Looking for the biaxial strain in the (010) plane that puts the in-plane stress of BaAg2GeSe3S (Cm) at 0.55 GPa to within 0.10 GPa, using r2SCAN calculations in VASP 6.6.1. The available settings are limited to -1.5, -0.75, +0.75 and +1.5 %, and the answer must be sought among these.

We started at -1.5 % and got -1.12 GPa. +0.75 % is the next setting to try, since the current value is too low and more stretching needs more tensile stress. It comes out at 0.51 GPa. That is within the tolerance, so the search stops here after two runs.